Among 15 crystals of three elements, we look for one whose formation energy is -1.847 eV/atom, to within 0.100 eV/atom. Each candidate is calculated in turn with MACE-MPA-0, using MACE. What we know in advance is the mean atomic mass of each candidate, shown in the table below.

| candidate | mean atomic mass (u) |
|---|---|
| Fe3CoNi3 (Imm2) | 57.51 |
| InCu2Ag (F-43m) | 87.45 |
| TaNbRu2 (P4/mmm) | 119.00 |
| Ru2MoSi6 (I4/mmm) | 51.84 |
| Co3Ni2Si10 (Immm) | 38.34 |
| Sc5In2N7 (I-4m2) | 39.46 |
| AlNi2Si (P4/mmm) | 43.11 |
| MgZn3O4 (Cmc2_1) | 35.56 |
| Cd4Sb2O (I4/mmm) | 101.31 |
| Co2SiGe (P2_1) | 54.65 |
| BeAl2O4 (P2_1/m) | 18.14 |
| TiAlCo4 (F-43m) | 51.76 |
| HfMnSi (P6_3/mmc) | 87.17 |
| RbAg3O2 (P-3m1) | 73.51 |
| Mg3ZnO4 (R-3m) | 25.29 |

Earlier results for crystals of three elements show that those with a higher mean atomic mass mostly have a higher formation energy. This guides the choice of the next candidate.

The first candidate is AlNi2Si, whose formation energy comes out as -0.512 eV/atom. Too high. Following the rule of thumb, we choose BeAl2O4, whose mean atomic mass of 18.14 u is lower, and find -3.066 eV/atom. A straight line through the last two results puts the target at a mean atomic mass of about 30.06 u. Of the remaining candidates, Mg3ZnO4 comes nearest, at 25.29 u, and it gives -2.484 eV/atom. By a linear estimate the target should lie at a mean atomic mass of about 33.12 u. No remaining candidate is closer than MgZn3O4, at 35.56 u, and its result is -1.874 eV/atom. This crystal satisfies the search, which ends here after four runs.